This workflow looks for the biaxial strain in the (001) plane that brings the volume per atom of C (diamond) to 5.704 Å³, with a tolerance of 0.007 Å³. The calculations use PET-OMat-S in UPET 0.3.1. Only the settings -1.5, -1, -0.5 and 0 % can be computed.

The starting point is −1 %, and the result there is 5.606 Å³.

The next setting follows from the fact that stretching a crystal usually gives it more volume. Since the value so far is too low, the run is made at −0.5 %, and the result is 5.655 Å³.

A straight line through the last two runs reaches the target at about 0.00 %. The nearest available setting is 0 %, which gives 5.707 Å³.

With this result inside the tolerance, the workflow stops, having used three runs in total.